This section determines, by PBEsol calculations in Quantum ESPRESSO, the strain along [110] under uniaxial stress that brings the volume per atom of AlRu (CsCl type) to 13.071 Å³ with a tolerance of 0.010 Å³. It should be borne in mind that the workflow permits runs at -1.6, -0.8, 0, +0.8 and +1.6 % alone.

The first run, at 0 %, gives 13.170 Å³. The value so far is too high. Since stretching a crystal usually gives it more volume, the next setting lies on the side this indicates, and -1.6 % gives 13.073 Å³. This falls within tolerance, so the search is complete after two runs.